**Finding the biaxial strain in the (010) plane that gave Si3Ge4Sn (Amm2) a set volume per atom**

Aim of this series: the biaxial strain in the (010) plane giving Si3Ge4Sn (Amm2) a volume per atom of 23.191 Å³ within 0.050 Å³, found from runs with PBE in GPAW. We could run the calculations at -3, -2, -1 and 0 %, and at no other settings.

The first run, at 0 %, gave 23.888 Å³. Since the value was too high and stretching a crystal usually gives it more volume, the setting was moved to -1 %. That run gave 23.536 Å³.

From a straight line through the last two points, the target lay at about -2.0 %. At -2 %, the nearest available setting, the result was 23.194 Å³. Target reached at -2 % with 23.194 Å³, after three runs.